A search was made among 9 films with (11-20) faces that contain carbon for a work function of 4.756 eV, within 0.050 eV, with each candidate calculated in turn using PBEsol in GPAW 26.7.0. For each candidate, the mean nearest-neighbour distance obtained in earlier calculations is listed in the table that follows.

```json
[
  {"candidate": "WMoC2(11-20)", "crystal structure": "P-6m2", "film": "4.3 Å", "mean nearest-neighbour distance (Å)": 2.07},
  {"candidate": "KAgMo2C2(11-20)", "crystal structure": "P-6m2", "film": "4.7 Å", "mean nearest-neighbour distance (Å)": 2.23},
  {"candidate": "GeSiC2(11-20)", "crystal structure": "R3m", "film": "4.7 Å", "mean nearest-neighbour distance (Å)": 1.67},
  {"candidate": "TaSi2C3(11-20)", "crystal structure": "P3m1", "film": "7.0 Å", "mean nearest-neighbour distance (Å)": 1.80},
  {"candidate": "MoC(11-20)", "crystal structure": "WC type", "film": "5.8 Å", "mean nearest-neighbour distance (Å)": 2.08},
  {"candidate": "WSiC2(11-20)", "crystal structure": "P6_3mc", "film": "4.6 Å", "mean nearest-neighbour distance (Å)": 1.88},
  {"candidate": "ScTaC2(11-20)", "crystal structure": "R-3m", "film": "6.3 Å", "mean nearest-neighbour distance (Å)": 2.09},
  {"candidate": "TiTaC(11-20)", "crystal structure": "R3m", "film": "4.6 Å", "mean nearest-neighbour distance (Å)": 2.05},
  {"candidate": "Ge3C(11-20)", "crystal structure": "R3m", "film": "5.4 Å", "mean nearest-neighbour distance (Å)": 2.09}
]
```

Earlier work on films with (11-20) faces that contain carbon had shown a general tendency for a larger mean nearest-neighbour distance to accompany a smaller work function, and the search followed this tendency.

MoC(11-20) was calculated first, and its work function was found to be 4.324 eV. As the value fell short of the target, the next candidate was WSiC2(11-20), whose mean nearest-neighbour distance was smaller at 1.88 Å. The result was 4.721 eV. The crystal was therefore the one sought, and the search concluded.